The search is among 13 crystals of four elements. The target is a minimum direct gap of 0.705 eV, within 0.090 eV. Calculations are made singly, with PBE+D3 in PySCF. For the structures, an earlier relaxation with PBE was used. The table below gives the known mean atomic mass of every candidate.

```
candidate     structure  mean atomic mass (u)
LaCuSeO          P4/nmm                 74.36
Cs3KAg2Sb2           Pm                112.14
AlGa2InO6            R3                 37.72
K2Si2Pb2O7          P-3                 50.83
Cs2InAuI6        Pmn2_1                133.90
Cd4Te2SeS            Pm                101.98
Cs2InAuCl6       Pmn2_1                 79.03
Cs2SnPbBr6       P4/mmm                107.12
LaCuTeO          P4/nmm                 86.51
Cs2InAuBr6       Pmn2_1                105.70
Bi2Sb2Te3Se3         Cm                128.12
AlInAsP            Pmm2                 61.92
Zn4Te2SeS            Pm                 78.47
```

Earlier results are available for crystals of four elements. They show that those with a higher mean atomic mass mostly have a smaller minimum direct gap, and the candidates are chosen accordingly. A first calculation is made for K2Si2Pb2O7. It gives 3.200 eV. The result is too high. A higher mean atomic mass is therefore sought. Cs2InAuI6 is chosen (133.90 u), and it gives 0.338 eV. A linear estimate points to a mean atomic mass of about 123.25 u. Among the remaining crystals, Bi2Sb2Te3Se3 is closest (128.12 u). For it, 0.688 eV is found. This is the crystal that was looked for, and the search ends.